# Searching among films with (001) faces for a chosen electron affinity

Calculations with r2SCAN in VASP are made one candidate at a time, to find which of 13 films with (001) faces has an electron affinity of 5.353 eV, within 0.100 eV. The structures themselves come from an earlier relaxation with PBE. Each candidate's band gap has been calculated before, and the values are listed below.

| candidate | crystal structure | film | band gap (eV) |
|---|---|---|---|
| SnSe2(001) | Fd-3m | 8.3 Å | 0.58 |
| Ta3N5(001) | Cmcm | 5.2 Å | 1.08 |
| Li2CO3(001) | C2/c | 8.7 Å | 5.80 |
| Si5S2O8(001) | – | 9 Å, S at the surface | 3.33 |
| CdSb(001) | Pbca | 4.4 Å | 1.23 |
| HfGeO4(001) | I4_1/a | 5.3 Å | 3.76 |
| MgH2(001) | rutile | 9.0 Å | 4.01 |
| Si2Ge(001) | C2/c | 16.2 Å, H-capped | 0.83 |
| HfO2(001) | I4_1/amd | 5.3 Å | 4.31 |
| ZnAs(001) | Pbca | 7.6 Å | 1.13 |
| ScAlO3(001) | Pnma | 9.9 Å | 4.04 |
| PbS(001) | rock salt | 12.0 Å | 1.69 |
| AgCl(001) | rock salt | 14.0 Å | 1.51 |

Earlier results for films with (001) faces show that those with a larger band gap mostly have a smaller electron affinity, which helps guide the choice. First up is AgCl(001), with a result of 4.205 eV. Since the value is below the target, SnSe2(001) follows, its band gap of 0.58 eV being smaller. It returns 5.325 eV. At 5.325 eV, SnSe2(001) is close enough to 5.353 eV. It took two runs.